Calculations with r2SCAN in the unnamed plane-wave code, made for one candidate at a time, are to find which of 8 crystals of space group R3m has an electronic permittivity of 5.46, within 0.20. Before these calculations, the structures were relaxed with PBEsol. For each candidate the minimum direct gap is already known from earlier work of this kind and appears in the table that follows.

| candidate | minimum direct gap (eV) |
|---|---|
| Sr2ClF3 | 6.6 |
| ZrSi2N4 | 2.6 |
| Ca2ClF3 | 6.7 |
| ZrHf2N4 | 1.3 |
| Si2GeN4 | 3.2 |
| HfSi2N4 | 2.8 |
| Pb2ClF3 | 4.5 |
| Ba2ClF3 | 6.7 |

Previous results for crystals of space group R3m show minimum direct gap and electronic permittivity mostly moving in opposite directions, those with a larger minimum direct gap having a lower electronic permittivity. This guides the selection.

Pb2ClF3 is taken first, with a result of 3.42.

The result is too low. The next candidate therefore has a smaller minimum direct gap: HfSi2N4, at 2.8 eV, which gives 6.58.

The last two results, joined by a straight line, point to a minimum direct gap of about 3.4 eV. The next candidate is Si2GeN4, whose minimum direct gap of 3.2 eV comes closest, and it gives 5.35.

It is thus the crystal that was looked for.